# Finding the pressure that gives Zn3CdSe2S2 (P3m1) the wanted mean nearest-neighbour distance

For Zn3CdSe2S2 (P3m1), we search for the pressure that gives a mean nearest-neighbour distance of 2.3654 Å within 0.0030 Å, calculating each setting with Stillinger-Weber in LAMMPS. Keep in mind that calculations are available only at 0, 2, 4, 6 and 8 GPa, so the answer has to be one of these settings.

The first run, at 4 GPa, gives 2.3807 Å.

So far the result is too high. Recall that pressure usually brings the atoms closer together. Following that, we try 6 GPa next and obtain 2.3661 Å. This meets the target of 2.3654 Å within the tolerance, so no further runs are needed.